The search covers 8 crystals of space group P-3m1. The target is a mean nearest-neighbour distance of 2.5726 Å with a tolerance of 0.0200 Å, and each candidate is calculated singly with rev-vdW-DF2 in VASP.

The mean atomic mass is already known for every candidate. The table below lists it.

<table>
<tr><th>candidate</th><th>mean atomic mass (u)</th></tr>
<tr><td>Sr2Bi2Se5</td><td>109.8</td></tr>
<tr><td>NbVSe2S2</td><td>61.0</td></tr>
<tr><td>In4GeTe6S</td><td>110.8</td></tr>
<tr><td>Sn3Te2Se4</td><td>103.0</td></tr>
<tr><td>Ba2Bi2Se5</td><td>120.8</td></tr>
<tr><td>TaSnSe4</td><td>102.6</td></tr>
<tr><td>HfTi3Se8</td><td>79.5</td></tr>
<tr><td>Ca2Bi2Se5</td><td>99.2</td></tr>
</table>

Earlier work on crystals of space group P-3m1 links the mean atomic mass to the mean nearest-neighbour distance. Where the mean atomic mass is higher, the mean nearest-neighbour distance is mostly larger as well. This guides the selection.

The first candidate is TaSnSe4. Its mean nearest-neighbour distance comes out as 2.6686 Å. Too high a value calls for a lower mean atomic mass. The candidate Ca2Bi2Se5, with 99.2 u, is calculated next and gives 2.9145 Å. For Ca2Bi2Se5, the value moved the wrong way. The mean atomic mass alone does not determine the result. Further candidates are examined. Since the result is too high, a candidate with a lower mean atomic mass is chosen. NbVSe2S2 has a mean atomic mass of 61.0 u and gives 2.4814 Å. The target lies above this value. The next crystal should have a higher mean atomic mass, and HfTi3Se8, at 79.5 u, is chosen. Its result is 2.5741 Å. This crystal is therefore the one sought, and the search ends.